We screen 12 crystals of four elements for an effective electron mass of 0.482 mₑ, with a tolerance of 0.020 mₑ. Each calculation uses PBEsol in VASP 6.6.1 and treats a single candidate. Previous calculations provide the minimum direct gap for all candidates. The table below collects them.

```
candidate            minimum direct gap (eV)
AgHgAsS3 (Cc)                          1.166
Y2ScGaN4 (P2/m)                        0.417
NaZr2BiO6 (Pmm2)                       3.371
ScAl5Ag6O12 (P-31m)                    1.650
HfSiGe4N8 (R3m)                        1.893
Zn4SiGeO8 (P3m1)                       1.878
ZnCd2HgS4 (Cm)                         0.347
ScPbSe2I (I-4m2)                       1.085
Sr2CaTi3O9 (P4/mmm)                    2.214
Al4GaBi3O12 (R3)                       2.607
MgZn4Se4S (R3m)                        1.375
Sc2AlIn2N5 (Cm)                        1.858
```

Previous results on crystals of four elements indicate that the effective electron mass is mostly larger where the minimum direct gap is larger. The search relies on this trend.

The first candidate is Y2ScGaN4. Its effective electron mass comes out as 0.201 mₑ. Since the value is below the target, we try ScAl5Ag6O12, with a larger minimum direct gap of 1.650 eV. This gives 0.495 mₑ. With this result inside the tolerance, the search identifies this crystal and stops.